**Setting the minimum direct gap of AlGa2InO6 (R3) by biaxial strain in the (0001) plane**

For AlGa2InO6 (R3), we look for the biaxial strain in the (0001) plane that brings the minimum direct gap to 2.531 eV, to within 0.020 eV, using PBE calculations in VASP 6.6.1. The available settings are limited to 0, +1, +2 and +3 %.

At +1 %, the first result is 2.391 eV. This is too low, and the right direction is not yet known. At 0 %, the second run gives 2.520 eV. Close enough to 2.531 eV, so no further runs are needed.